**Matching a required mean nearest-neighbour distance within crystals that contain phosphorus**

The question is which of these 14 crystals that contain phosphorus has a mean nearest-neighbour distance of 2.438 Å, within 0.010 Å. The mean nearest-neighbour distance is calculated with GFN1-xTB in tblite 0.8.0, one candidate at a time. Here is the mean atomic mass for all candidates, which was known beforehand.

| candidate | structure | mean atomic mass (u) |
|---|---|---|
| AlIn4As2P3 | R3m | 72.90 |
| Al2In2As3P | R3m | 67.42 |
| B3P2N | Imm2 | 18.06 |
| GaInP2 | Pmmn | 61.62 |
| In5AsP3N | Imm2 | 75.60 |
| Ga6SbAs3P2 | P3m1 | 68.90 |
| In4SbAs2P | R3m | 95.23 |
| Al2GaInP4 | P1 | 45.30 |
| Ga4SbAs2P | P3m1 | 72.68 |
| Ga3InSbP3 | Cm | 67.33 |
| Al3BAs2P2 | Pmm2 | 37.94 |
| In3As2P | Pmm2 | 87.55 |
| Ga8As7P | Pm | 69.58 |
| Ga5AsP4 | Imm2 | 54.74 |

Earlier results for crystals that contain phosphorus show that those with a higher mean atomic mass mostly have a larger mean nearest-neighbour distance. That guides the choice of the next candidate.

The first candidate is Ga6SbAs3P2, with a mean nearest-neighbour distance of 2.482 Å.

To bring the value down, the next candidate has a lower mean atomic mass: Ga3InSbP3 (67.33 u). The result is 2.447 Å.

With this result inside the tolerance, the search is complete after two runs.